**Determination of the strain along [001] under uniaxial stress at which AlGa3O6 (Cm) attains a target volume per atom**

We searched for the strain along [001] under uniaxial stress that brought the volume per atom of AlGa3O6 (Cm) to 10.20 Å³, within 0.01 Å³, using PBEsol calculations performed with VASP. The grid of settings comprised -2, -1, 0, +1 and +2 % only.

The initial setting was 0 %, giving 10.23 Å³. The value obtained so far was too high. Since stretching a crystal usually gives it more volume, the next run used −1 %, which gave 10.20 Å³. With this result inside the tolerance, the search ended.